Finding a suitable electron affinity among sheets that contain oxygen

This page records a search among 12 sheets that contain oxygen for an electron affinity of 4.624 eV (tolerance 0.200 eV). Each candidate was calculated individually with HSE06 as implemented in VASP. Structural relaxation was carried out beforehand with PBE+D3(BJ), and the resulting structures were used without further change. The band gap of each candidate is known from earlier calculations and is listed in the table below.

```
candidate           form  band gap (eV)
Si3As2O9        2 layers          6.554
Ge2CO2          4 layers          2.837
WMoO4           3 layers          1.522
Bi4BrCl3O4  single layer          3.623
MgZnH4O4        3 layers          4.038
Sb2Te2O     single layer          1.389
TaVO5           2 layers          3.308
NbIBrO      single layer          1.882
InClO           2 layers          3.994
LaIO        single layer          4.818
Hg6Si2O7        2 layers          2.808
NaBH4O4     single layer          6.244
```

In earlier results for sheets that contain oxygen, crystals with a larger band gap have mostly shown a smaller electron affinity. This observation is used to choose among the candidates. Starting with NaBH4O4, the result is 1.084 eV. The next candidate is Ge2CO2, selected for its smaller band gap of 2.837 eV, since the previous value was too low. Its result is 5.568 eV. Linear estimate from the last two results: a band gap of about 3.554 eV. The closest remaining candidate is Bi4BrCl3O4, at 3.623 eV. It gives 4.492 eV. This crystal meets the target within the tolerance and is the one sought.